## Mean nearest-neighbour distance of In8Te2Se3S3 (Pm) as a function of biaxial strain in the (001) plane

Problem: at which biaxial strain in the (001) plane does the mean nearest-neighbour distance of In8Te2Se3S3 (Pm) reach 2.6225 Å, within 0.0006 Å? Calculations with PBE+D3(BJ) in GPAW answer this. The set of settings for which results can be obtained is limited to 0, +0.5, +1 and +1.5 %.

First run: 0 %, result 2.6140 Å. The last result is too low, and stretching a crystal usually moves its atoms apart. Accordingly, +1 % is tried next. It yields 2.6225 Å. The deviation from the target 2.6225 Å is within the tolerance. The search ends here.